We search for the pressure that brings the volume per atom of CaSi (Cmcm) to 22.41 Å³ within 0.10 Å³, using PBE in GPAW. We can run calculations only at 0, 2, 4, 6 and 8 GPa.

At 0 GPa, the first run yields 23.85 Å³.

The current result is too high, and pressure lowers the volume per atom. The search therefore tries 2 GPa next and obtains 23.03 Å³.

A linear estimate from the last two results points to roughly 3.5 GPa, so the next run goes to 4 GPa, the closest available setting, and returns 22.34 Å³.

That meets the target of 22.41 Å³ within the tolerance, and the search stops.